Target mean nearest-neighbour distance for ZnHgSeS (P3m1): a search over biaxial strain in the (0001) plane

I search for the biaxial strain in the (0001) plane that brings the mean nearest-neighbour distance of ZnHgSeS (P3m1) to 2.456 Å ± 0.001 Å, calculating with PET-MAD-S 1.6 in UPET. The settings I can compute are limited to -0.8, 0, +0.8 and +1.6 %.

The first run, at 0 %, gives 2.464 Å.

My current result is too high, and stretching a crystal usually moves its atoms apart. I therefore chose −0.8 % and obtained 2.457 Å.

This result lies within the tolerance of the target, and I stop after two runs.